**Identifying a crystal with a specified minimum optical phonon frequency among elemental crystals**

The aim is to find which of 12 elemental crystals has a minimum optical phonon frequency of 43 cm⁻¹, within 3 cm⁻¹. The minimum optical phonon frequency is calculated for one candidate at a time with PET-OMAD-S in UPET. Earlier calculations provide the mean nearest-neighbour distance for all candidates, as listed below.

```
candidate  structure  mean nearest-neighbour distance (Å)
K                hcp                                4.647
Al          P6_3/mmc                                2.833
Si              Cmcm                                2.340
Cu               hcp                                2.518
Pb               hcp                                3.474
Sn          I4_1/amd                                3.020
Au          P6_3/mmc                                2.865
Si               R-3                                2.360
Cs               hcp                                5.464
Pd          P6_3/mmc                                2.730
Sr               hcp                                4.190
Ga              Cmce                                2.483
```

Among elemental crystals, a larger mean nearest-neighbour distance has mostly gone together with a lower minimum optical phonon frequency in earlier results, and the choice was made accordingly.

The first calculation is for K and gives 31 cm⁻¹. The value is under the target. Next is Sr, whose mean nearest-neighbour distance is smaller, at 4.190 Å. The result is 42 cm⁻¹. This is the crystal being searched for, and the search ends after two runs.